The aim is to find the strain along [1-100] under uniaxial stress at which the minimum direct gap of Al2InAs2P (P3m1) reaches 0.839 eV, within 0.006 eV, using PBEsol+D3(BJ) calculations in GPAW. All structures come from an earlier relaxation with PBEsol. Runs are possible only at the following settings: -2.25, -1.5, -0.75 and 0 %.

The first run, at −0.75 %, gives 0.874 eV. Next comes 0 %, because the value is too high and one run alone does not tell which way to go. This gives 0.909 eV. A straight line through the last two runs reaches the target at about −1.50 %. The nearest available setting is −1.5 %, which gives 0.836 eV. That is close enough to 0.839 eV, and the search stops after three runs.